## Biaxial strain in the plane normal to [001] needed for a chosen volume per atom in WC (P-6m2)

Question: at which biaxial strain in the plane normal to [001] does the volume per atom of WC (P-6m2) come to 10.26 Å³, within 0.04 Å³? I answer it with PBE calculations in the unnamed plane-wave code. The available settings are -2.07, -1.5, 0, +0.18, +2.36 and +4.29 %, and nothing in between.

At 0 % the result is 10.53 Å³. The value so far is too high. Since stretching a crystal usually gives it more volume, I moved to -2.07 %, which gave 10.17 Å³. The last two points, joined by a straight line, put the target near -1.55 %. Closest available: -1.5 %. It gives 10.27 Å³. That meets the target of 10.26 Å³, and I end the search.

I collect all runs in the table below, earliest first.

```
strain (%)  volume per atom (Å³)
0                          10.53
-2.07                      10.17
-1.5                       10.27
```